# Search over pressure for a chosen band gap of HfSnO4 (I4_1/a)

At which pressure does the band gap of HfSnO4 (I4_1/a) come to 3.31 eV, within 0.02 eV? This was answered with PBEsol calculations in SIESTA. The geometries came from an earlier relaxation with r2SCAN. Runs were possible only at 0, 4, 8 and 12 GPa.

Run 1 was made at 0 GPa and gave 3.08 eV.

The search opened at an extreme setting. The value there was under the target, so the next run moved inward to 4 GPa, which yielded 3.19 eV.

A linear estimate from the last two runs put the target near 8.4 GPa. The run at 8 GPa, the closest setting available, gave 3.30 eV.

This was close enough to 3.31 eV to end the search. In total it took three runs.

The table below records every run from this study in the order it was carried out.

| pressure (GPa) | band gap (eV) |
|---|---|
| 0 | 3.08 |
| 4 | 3.19 |
| 8 | 3.30 |